For Si2GeO6 (C222), we look for the biaxial strain in the (001) plane that brings the strain normal to the plane to 1.874 %, to within 0.200 %, using PET-OMAD-S calculations in UPET 0.3.1. For this, the options are -1.6, -0.8, +0.8 and +1.6 %, with nothing outside that list.

The search opens with a run at −0.8 %. The result is 1.000 %. So far the result is too low, and a crystal that is stretched in a plane usually gets thinner across it. That points to −1.6 %, and the run there gives 1.973 %. That is within tolerance of the target, so the search stops here after two runs. To hit 1.874 % exactly, interpolation between the runs suggests about −1.519 %.